Search over strain along [1-100] under uniaxial stress for a target volume per atom in SiC (P6_3mc)

At which strain along [1-100] under uniaxial stress does the volume per atom of SiC (P6_3mc) come to 10.380 Å³, to within 0.010 Å³? Calculations with PBE in VASP 6.6.1 are used to answer this. Calculations are available only at the following settings: -1.6, -0.8, 0, +0.8 and +1.6 %.

Starting at +0.8 %, the value obtained is 10.557 Å³. So far the result is too high. It is known that stretching a crystal usually gives it more volume. The search therefore moves to -0.8 %, which yields 10.437 Å³. A straight line through the last two runs reaches the target at about -1.56 %. The nearest available setting is -1.6 %, which gives 10.378 Å³. The result is within the tolerance, so no further run is needed. In total, three runs were made.